Using PBEsol in the unnamed plane-wave code, we search for the pressure that gives ZnBeGe2N4 (I-4) a mean nearest-neighbour distance of 1.8212 Å, within 0.0008 Å. Only the settings 0, 1.5, 3 and 4.5 GPa were available for the calculations.

Starting with 0 GPa, we get 1.8372 Å. The value so far is too high. Since pressure usually brings the atoms closer together, the next setting should lie on the side that corrects this, so we try 1.5 GPa, which gives 1.8315 Å.

The straight line through the last two points meets the target at roughly 4.2 GPa. At 4.5 GPa, the closest available setting, the result is 1.8207 Å. With this result inside the tolerance, we can stop the search.

Below is the full list of runs from this part of the work, in chronological order.

```
pressure (GPa)	mean nearest-neighbour distance (Å)
0	1.8372
1.5	1.8315
4.5	1.8207
```